**Tuning the birefringence of Al5C3N (P6_3/mmc) by strain along [0001] under uniaxial stress**

We seek the strain along [0001] under uniaxial stress that brings the birefringence of Al5C3N (P6_3/mmc) to 0.160. The tolerance is 0.003. Calculations use PBEsol in VASP. Calculations are available only at -1, 0, +1 and +2 %.

At -1 %, the result is 0.143. The search began at an end of the available settings. That result falls short of the target. The next candidate is +1 %, on the only side left. It yields 0.176. Drawing a straight line through the last two results points to about 0.0 %. At the nearest setting, 0 %, the result is 0.159. This value is close enough to 0.160. The search is complete after three runs.